The question is which of 10 crystals that contain aluminium has a Young's modulus of 111 GPa, within 8 GPa. The Young's modulus is calculated with PBE in VASP, one candidate at a time. For each candidate, the formation energy was calculated earlier. The table below collects these values.

```json
[
  {"candidate": "Al3CoRh2", "structure": "P-3m1", "formation energy (eV/atom)": -0.90},
  {"candidate": "Al3GaSb2AsP", "structure": "Pm", "formation energy (eV/atom)": -0.29},
  {"candidate": "K2LiAlF6", "structure": "Fm-3m", "formation energy (eV/atom)": -3.21},
  {"candidate": "AlInBiAs", "structure": "Pmm2", "formation energy (eV/atom)": -0.10},
  {"candidate": "Li2ZnAl", "structure": "Heusler", "formation energy (eV/atom)": -0.13},
  {"candidate": "MnAlNiPd", "structure": "P4mm", "formation energy (eV/atom)": -0.45},
  {"candidate": "Al2GaAs2P", "structure": "I-4m2", "formation energy (eV/atom)": -0.48},
  {"candidate": "Li2AlAg", "structure": "Heusler", "formation energy (eV/atom)": -0.16},
  {"candidate": "Al3InAs4", "structure": "P-43m", "formation energy (eV/atom)": -0.41},
  {"candidate": "AlGaB2N4", "structure": "P3m1", "formation energy (eV/atom)": -0.67}
]
```

Earlier results cover crystals that contain aluminium. Within this group, the Young's modulus is mostly lower when the formation energy is higher. This trend guides the next choice.

1. AlInBiAs is calculated first. It gives 57 GPa.
2. Since the value is too low, AlGaB2N4 follows. Its formation energy of -0.67 eV/atom is lower. The calculation gives 328 GPa.
3. A linear estimate from the last two results gives a formation energy of about -0.21 eV/atom. The closest remaining candidate is Li2AlAg, with -0.16 eV/atom. Its result is 51 GPa.
4. The last two results define a straight line. It reaches the target near a formation energy of -0.27 eV/atom. Al3GaSb2AsP is the nearest candidate left, at -0.29 eV/atom. It gives 87 GPa.
5. The result falls short. The search moves to a lower formation energy. The candidate is Al2GaAs2P, at -0.48 eV/atom. The result is 106 GPa.

This crystal is the one sought. The search ends after five runs.